For AlGa3O6 (Cm), a formation energy of −2.232 eV/atom is wanted, within 0.020 eV/atom. The share of Ga replaced by In that gives it is found from PBEsol calculations in VASP. Available settings: 0, 33.3, 66.7 and 100 %. No other settings can be run.

The starting point is 33.3 %. There, −2.140 eV/atom is found. The value is too high. Which way to go cannot be told from one run. A second run at 66.7 % gives −2.083 eV/atom. The direction was wrong. A run on the other side, at 0 %, gives −2.236 eV/atom. The tolerance is met, so no further runs are needed.